**Searching among crystals that contain rubidium for a chosen shear modulus**

Calculations with LDA in VASP are made one candidate at a time, to find which of 8 crystals that contain rubidium has a shear modulus of 7.1 GPa, within 0.7 GPa.

Each candidate's formation energy has been calculated before, and the values are listed below.

\begin{tabular}{lr}
\hline
candidate & formation energy (eV/atom) \\
\hline
Rb2TeCl6 (Fm-3m) & -1.4815 \\
RbKSn2O3 (R-3m) & -1.6942 \\
RbYTe2 (R-3m) & -1.4206 \\
RbC8 (P6/mmm) & -0.0569 \\
RbAg3Cl4 (Pm-3m) & -0.7587 \\
RbKIBr (R3m) & -1.8680 \\
Cs2RbTaSe8 (I-42m) & -0.7245 \\
Rb3ICl2 (P-6m2) & -1.9539 \\
\hline
\end{tabular}

For crystals that contain rubidium, earlier calculations suggest that the shear modulus is mostly higher when the formation energy is higher. The choice of candidates follows that trend.

The search starts with Rb2TeCl6, which gives 10.1 GPa. Above the target, then. Next in line is RbKSn2O3, chosen for its lower formation energy of -1.6942 eV/atom, and it gives 24.9 GPa. Against expectation, RbKSn2O3 lands further from the target. Clearly formation energy alone does not decide the outcome, and the search continues. Since the value is above the target, Rb3ICl2 follows, its formation energy of -1.9539 eV/atom being lower. It returns 7.5 GPa. That matches the target of 7.1 GPa, so this crystal is the one sought.